### Finding the pressure that sets the density of TiPbSO2 (Amm2)

For TiPbSO2 (Amm2), we search for the pressure that gives a density of 6.7 g/cm³ within 0.1 g/cm³. The runs use optB86b-vdW in VASP 6.6.1. Calculations are available only at 0, 4, 8 and 12 GPa.

The search begins at 4 GPa, with a result of 7.0 g/cm³.

The value so far is too high. Since pressure raises the density, the next run uses 0 GPa. It gives 6.7 g/cm³. The tolerance is met, and the search ends here.